The search covers 11 yttrium-doped crystals, looking for a change in volume per atom of 0.863 % within 0.200 %. I calculated the change in volume per atom for one candidate at a time, with MACE-MPA-0 in MACE 0.3.16.

Earlier calculations give the distance to the site's neighbours for every candidate, listed here:

| candidate | crystal structure | defect | mean distance to neighbours (Å) |
|---|---|---|---|
| SrSiO3 | cubic perovskite | Y-doped, cell of 40 atoms | 2.546 |
| ZrHf3O8 | Pmm2 | Y-doped, cell of 24 atoms | 2.268 |
| SrTaNO2 | C2/m | Y-doped, cell of 40 atoms | 2.824 |
| CaLa2S4 | I-42d | Y-doped, cell of 28 atoms | 2.941 |
| Ba5Ta4O15 | P-3m1 | Y-doped, cell of 24 atoms | 2.803 |
| ScTaO4 | P2/c | Y-doped, cell of 24 atoms | 2.261 |
| ZrHfO4 | P-4m2 | Y-doped, cell of 24 atoms | 2.295 |
| LaNdH6 | R-3m | Y-doped, cell of 32 atoms | 2.291 |
| Zr2HfTiO8 | I-42m | Y-doped, cell of 24 atoms | 2.288 |
| Cu2ZnSnS4 | I-4 | Y-doped, cell of 32 atoms | 2.593 |
| BaSrCa2Sn2 | Pmn2_1 | Y-doped, cell of 24 atoms | 3.159 |

A helpful pattern from earlier work on yttrium-doped crystals is that those with a larger distance to the site's neighbours mostly have a smaller change in volume per atom. We can use that to decide which candidate to try.

I started with Y-doped ZrHfO4, which gives 3.392 %. The value is too high. Going to a larger distance to the site's neighbours leads to Y-doped Cu2ZnSnS4 at 2.593 Å, which gives 1.001 %. That is close enough to 0.863 %, so the search stops with this crystal.